Calculations with PBEsol in VASP are used to find the biaxial strain in the (0001) plane at which the density of Na2TaNbO6 (R3) matches 5.696 g/cm³, with a tolerance of 0.020 g/cm³. Runs were possible at -1, 0, +1 and +2 % only, and the discussion below is confined to these settings.

The first calculation, at 0 %, gives 5.808 g/cm³.

At +1 %, the calculation gives 5.731 g/cm³. This setting was selected because the preceding value was too high and because stretching a crystal usually lowers its density.

The previous step brought the value closer to the target without reaching it. Continuing in the same direction, a run at +2 % yields 5.652 g/cm³.

It follows that none of the available settings satisfies the criterion. The target of 5.696 g/cm³ lies between the values obtained at +1 % and +2 %, two neighbouring settings, but each deviates by more than the tolerance. The smaller deviation belongs to +1 %, at 5.731 g/cm³. By linear interpolation, the target would be reached at approximately +1.4 %.